Search for a given band gap among crystals with the zinc-blende structure

The target is a band gap of 2.4 eV, within 0.1 eV, among 14 crystals with the zinc-blende structure. Each candidate is calculated in turn with LDA, using the unnamed plane-wave code.

From earlier calculations, the shortest interatomic distance of every candidate is already known:

| candidate | shortest distance (Å) |
|---|---|
| HgS | 2.517 |
| BeSe | 2.200 |
| HgSe | 2.626 |
| CdSe | 2.601 |
| GaN | 1.929 |
| InAs | 2.609 |
| BN | 1.550 |
| InSb | 2.793 |
| ZnS | 2.294 |
| MgTe | 2.757 |
| CuI | 2.538 |
| ZnSe | 2.411 |
| SiC | 1.874 |
| BeS | 2.077 |

For crystals with the zinc-blende structure, earlier results show that the band gap is mostly smaller where the shortest interatomic distance is larger. This rule guides which candidate comes next.

The first candidate is BN, with a band gap of 4.4 eV. Since the result exceeds the target, BeS follows, its shortest interatomic distance being larger at 2.077 Å. The result is 2.8 eV. A straight line through the last two results puts the target at a shortest interatomic distance of about 2.209 Å. Of the remaining candidates, BeSe comes nearest (2.200 Å) and gives 2.4 eV. This is the crystal the search was looking for, found after three runs.